### Screening films with (101) faces for a chosen value of ionisation energy

I want to find which of 10 films with (101) faces has an ionisation energy of 6.1 eV, within 0.1 eV. I calculate the ionisation energy one candidate at a time with PBEsol in Quantum ESPRESSO. Earlier calculations give the following band gap for the candidates:

```
candidate,crystal structure,film,band gap (eV)
LaSbTe(101),P4/nmm,7.9 Å,0.263
InTe(101),I4/mcm,5.4 Å,0.505
Sc2BiSeBrO3(101),–,"7 Å, Se at the surface",2.577
LiMgN(101),P4_2/mmc,11.5 Å,1.264
Hf2N2O(101),I4/mmm,3.7 Å,2.940
SrCu2S2(101),I4/mmm,10.7 Å,0.677
BaZn2As2(101),I4/mmm,3.9 Å,0.593
ZrO2(101),P4_2/nmc,8.8 Å,3.653
Bi2SO2(101),I4/mmm,3.6 Å,1.818
BeO(101),P4_2/mnm,11.6 Å,5.594
```

I rely on a trend seen in earlier results for films with (101) faces: those with a larger band gap mostly have a higher ionisation energy.

The first candidate is BeO(101), and its ionisation energy comes out as 7.2 eV. The result is too high. Next is ZrO2(101), whose band gap is smaller at 3.653 eV, and it gives 6.8 eV. That is too high, so I take a crystal with a smaller band gap: Sc2BiSeBrO3(101), with 2.577 eV. It gives 6.3 eV. Going by a straight line through the last two results, the target lies near a band gap of 2.147 eV. The closest remaining candidate is Bi2SO2(101), at 1.818 eV, which gives 5.2 eV. The search did not reach 6.1 eV. Based on what I have computed and on the rule behind the search, the band gap should be somewhere between 1.818 eV and 2.577 eV. None of the untested candidates lies in that range. My closest result is 6.3 eV, which I obtained for Sc2BiSeBrO3(101).